Calculations with PBE in VASP 6.6.1 show at which biaxial strain in the (001) plane the minimum direct gap of Si2GeSnO8 (Cmmm) comes to 2.39 eV, within 0.02 eV. The available settings are -1.6, -0.8, 0, +0.8 and +1.6 %. No others can be used.

A first run at 0 % gives 2.15 eV. The value is too low. A single run gives no direction, so we try +0.8 %. The result is 2.05 eV. A straight line through the last two runs reaches the target at about -1.92 %. The nearest available setting is -1.6 %. It gives 2.39 eV. The result lies within the tolerance. No further runs are needed.